### Setting the volume per atom of BaCu2O2 (I4_1/amd) by varying the biaxial strain in the (100) plane

For BaCu2O2 (I4_1/amd), we look for the biaxial strain in the (100) plane that brings the volume per atom to 15.84 Å³, within 0.03 Å³. The runs are done with r2SCAN in VASP. Runs can only be done at -4.5, -3, -1.5 and 0 %. Nothing in between is available.

We start at 0 % and obtain 16.49 Å³. The value so far is too high. Since stretching a crystal usually gives it more volume, the next run moves to −1.5 %, which gives 16.25 Å³. A straight line through the two latest runs crosses the target at about −4.1 %. The run at −4.5 %, nearest to this, gives 15.83 Å³. The target of 15.84 Å³ is met within the tolerance, and the search finishes after three runs.

For reference, the runs are collected here in the order in which they were carried out.

| strain (%) | volume per atom (Å³) |
|---|---|
| 0 | 16.49 |
| −1.5 | 16.25 |
| −4.5 | 15.83 |